**Finding the right biaxial strain in the (001) plane for the volume per atom of HfO2 (P4_2/nmc)**

The goal is to find the biaxial strain in the (001) plane at which the volume per atom of HfO2 (P4_2/nmc) comes to 10.03 Å³, give or take 0.03 Å³. The tool for this is LDA, run in SIESTA 5.4.2. Runs were possible at a fixed set of values, namely -3.6, -2.4, -1.2 and 0 %.

We start at 0 %. The result is 10.57 Å³.

The result is too high. Basic physics says that stretching a crystal usually gives it more volume. This makes −1.2 % the sensible next setting. It returns 10.38 Å³.

Following a straight line through the last two points leads to about −3.4 %. The nearest setting on offer is −3.6 %, and it yields 10.02 Å³.

This meets the target closely enough, and the search ends.